Which pressure gives ZnO (wurtzite) the wanted volume per atom

I looked for the pressure at which the volume per atom of ZnO (wurtzite) comes to 11.31 Å³, within 0.03 Å³, using PBEsol in VASP 6.6.1. Settings other than 0, 2.5, 5 and 7.5 GPa cannot be run.

The first run, at 0 GPa, gives 11.86 Å³.

The value so far is too high. Since pressure lowers the volume per atom, the next run was 5 GPa, which gave 11.49 Å³.

Drawing a straight line through the last two results puts the target near 7.4 GPa. I ran the nearest setting, 7.5 GPa, and got 11.32 Å³.

That is within the tolerance of the target, so the search ends here.